This section determines the shear strain between [1-100] and [0001] for which Co (hcp) has a mean nearest-neighbour distance of 2.3890 Å, with a tolerance of 0.0020 Å. The calculations were done with Quantum ESPRESSO at the AM05 level. Only the settings 0, +1.5, +3 and +4.5 % can be run.

The search starts at 0 %, with a result of 2.4364 Å.

Starting from an end setting gave a result that is too high. The search therefore proceeds in the one direction left open, to +3 %, where the result is 2.4031 Å.

A straight line through the last two points meets the target at about +4.3 %, so the next run is at +4.5 %, the nearest available setting. It gives 2.3883 Å.

The result is within the tolerance, so no further runs are needed. Total: three runs.